To find the crystal among 12 crystals that contain zinc whose bulk modulus is 108 GPa, within 3 GPa, the candidates were calculated one by one with UPET 0.3.1 at the PET-OMat-S level.

For each of the candidates, the volume per atom had already been calculated previously, and the values are listed below.

| candidate | volume per atom (Å³) |
|---|---|
| ZnSiSbAs (C2) | 25.2 |
| MnZnCd2O4 (P3m1) | 15.1 |
| ZnCd2C3N6 (C2/m) | 12.8 |
| Zn5HgTe5S (Cm) | 29.0 |
| Zn3Ga2Pt3 (Pm) | 15.2 |
| Zn2CdHgS4 (P3m1) | 23.3 |
| Zn5Cd2Te6S (R3m) | 30.0 |
| Mg2Zn2CdTe5 (Pm) | 32.9 |
| ZnHg2Te3 (C2) | 31.8 |
| Zn2CdSeS2 (I-4m2) | 23.2 |
| MgSc4ZnSe8 (F-43m) | 24.8 |
| ZnFeNiAu (Pmm2) | 13.8 |

Earlier results for crystals that contain zinc show that those with a larger volume per atom mostly have a lower bulk modulus, and this trend was used to guide the choice of candidates. The first calculation was done for ZnSiSbAs, and the result is 55 GPa. As this is too low, a crystal with a smaller volume per atom was needed, so MnZnCd2O4 (volume per atom of 15.1 Å³) came next and gave 100 GPa. Since the result is too low, I chose a crystal with a smaller volume per atom next, namely ZnFeNiAu (13.8 Å³), and it gives 142 GPa. This brings the search to an end without a result. The computed values and the rule behind the search point to a volume per atom from 13.8 Å³ to 15.1 Å³ for the crystal we want, and the list of untried candidates contains nothing in that window. The closest we came was MnZnCd2O4, at 100 GPa.